Calculations with PBEsol in the unnamed plane-wave code locate the share of Se replaced by S that brings the maximum zone-centre vibration frequency of MgSe (NiAs type) to 374.3 cm⁻¹, within 2.0 cm⁻¹. Values exist only at 0, 16.7, 66.7, 83.3 and 100 %, with no intermediate settings.

A first calculation at 100 % yields 410.4 cm⁻¹. A value above the target at the outermost setting leaves settings on one side only. The next, 66.7 %, yields 396.9 cm⁻¹.

A linear estimate places the target at about 11 %. The run at the nearest setting, 16.7 %, yields 375.4 cm⁻¹. As this lies within the tolerance, no further runs are needed. The search took three runs.

All runs are summarized below in the order in which they were carried out.

\begin{tabular}{lr}
\hline
share replaced (\%) & max. vibration at Γ (cm⁻¹) \\
\hline
100 & 410.4 \\
66.7 & 396.9 \\
16.7 & 375.4 \\
\hline
\end{tabular}